# Search among crystals that contain lanthanum for a target density

Among 12 crystals that contain lanthanum, one with a density of 9.186 g/cm³, within 0.200 g/cm³, was sought. Each candidate was calculated in turn with PBEsol in VASP.

The mean atomic mass was available for all candidates before the search and is shown in the following table.

```json
[
  {"candidate": "LaOs2Si2", "structure": "I4/mmm", "mean atomic mass (u)": 115.11},
  {"candidate": "LaGe2", "structure": "P6/mmm", "mean atomic mass (u)": 94.72},
  {"candidate": "La2Zn6SiPb3", "structure": "P-6m2", "mean atomic mass (u)": 109.98},
  {"candidate": "LaCrSe3", "structure": "R-3c", "mean atomic mass (u)": 85.56},
  {"candidate": "LaCeOs4", "structure": "F-43m", "mean atomic mass (u)": 173.33},
  {"candidate": "La3NbO7", "structure": "Pnma", "mean atomic mass (u)": 56.51},
  {"candidate": "La2NiSnO6", "structure": "P4/mmm", "mean atomic mass (u)": 55.12},
  {"candidate": "LaB3O6", "structure": "C2/c", "mean atomic mass (u)": 26.73},
  {"candidate": "La3Al2BiO9", "structure": "P4/mmm", "mean atomic mass (u)": 54.91},
  {"candidate": "LaScO3", "structure": "P6_3/mmc", "mean atomic mass (u)": 46.37},
  {"candidate": "La2Ga3In9", "structure": "Cm", "mean atomic mass (u)": 108.60},
  {"candidate": "LaCu", "structure": "CsCl type", "mean atomic mass (u)": 101.23}
]
```

Among crystals that contain lanthanum, a higher mean atomic mass mostly went with a higher density in earlier results, and the search made use of this. The search began with LaCu, whose density came out as 7.267 g/cm³. The result was below the target, and the next candidate was chosen with a higher mean atomic mass. This was LaOs2Si2 (115.11 u), which gave 10.920 g/cm³. From the last two results, a straight line pointed to a mean atomic mass of about 108.52 u. The remaining crystal closest to this was La2Ga3In9, with 108.60 u. Its result was 7.321 g/cm³. Being too low, this pointed to a crystal with a higher mean atomic mass. The choice was La2Zn6SiPb3, with 109.98 u, and it gave 8.317 g/cm³. The search ended without a match. Based on the results obtained and the rule that guided the search, the wanted crystal was expected to have a mean atomic mass between 109.98 u and 115.11 u, but none of the untried candidates fell in that range. The closest result was that of La2Zn6SiPb3, at 8.317 g/cm³.